We look for the biaxial strain in the (001) plane that brings the density of CsO2 (I4/mmm) to 4.03 g/cm³ (tolerance 0.01 g/cm³), using r2SCAN in VASP. Runs are possible only at -2, -1, 0, +1 and +2 %.

The first try uses 0 % and yields 3.95 g/cm³. The value so far is too low. Since stretching a crystal usually lowers its density, the next run uses −1 %. It gives 4.03 g/cm³. The value falls within the tolerance. No further run is needed.